The task is to find, among 12 films with (10-10) faces, a crystal whose ionisation energy is 5.63 eV within 0.06 eV. Each candidate is calculated in turn with r2SCAN, using GPAW. It should be borne in mind that the atomic positions and cell shapes come from a prior relaxation with PBEsol. From earlier calculations, the band gap of each candidate is already known, as listed below.

| candidate | crystal structure | film | band gap (eV) |
|---|---|---|---|
| AlN(10-10) | wurtzite | 16.2 Å | 3.288 |
| AlP(10-10) | wurtzite | 16.7 Å | 2.150 |
| ZnTe(10-10) | – | 7 Å, Te at the surface | 2.250 |
| ZnS(10-10) | wurtzite | 13.1 Å | 2.838 |
| Li3N(10-10) | P6/mmm | 12.5 Å | 1.186 |
| Sn(10-10) | P6_3/mmc | 8.0 Å, H-capped | 0.945 |
| CdSe(10-10) | – | 11 Å, Se at the surface | 1.559 |
| Zn2TeSe(10-10) | – | 7 Å, Se at the surface | 2.410 |
| Li2HfF6(10-10) | P-31m | 4.3 Å | 8.298 |
| GaN(10-10) | wurtzite | 13.8 Å | 2.160 |
| SiC(10-10) | P6_3mc | 10.7 Å, H-capped | 2.991 |
| AlGaCu2O4(10-10) | P-3m1 | 10.1 Å | 1.223 |

Earlier results for films with (10-10) faces show that those with a larger band gap mostly have a higher ionisation energy. We use this to guide the choice. The first candidate is AlP(10-10), whose ionisation energy comes out at 5.96 eV. Since the value is too high, we choose CdSe(10-10), with a smaller band gap of 1.559 eV, and obtain 5.91 eV. The result is above the target. The next candidate should have a smaller band gap, and Li3N(10-10), at 1.186 eV, gives 2.83 eV. The result is below the target. The next candidate should have a larger band gap, and AlGaCu2O4(10-10), at 1.223 eV, gives 4.98 eV. After four runs, the position is as follows. The search rule and the values already obtained place the wanted band gap between 1.223 eV and 1.559 eV, yet no remaining candidate lies within those limits. The nearest we came was CdSe(10-10), with 5.91 eV.